For Pt3Te2Se4 (single layer), the biaxial strain in its plane is varied until the mean nearest-neighbour distance is within 0.001 Å of 2.600 Å. All runs use AM05 in SIESTA 5.4.2. The data set contains runs at -1, 0, +1 and +2 % and at no other settings.

The first run, at 0 %, gives 2.583 Å. Value so far: too low. Physically, stretching a crystal usually moves its atoms apart. The search therefore moves to +2 %, with the result 2.601 Å. The result matches 2.600 Å within the tolerance. The search ends after two runs. The interpolated setting for exactly 2.600 Å is about +1.89 %.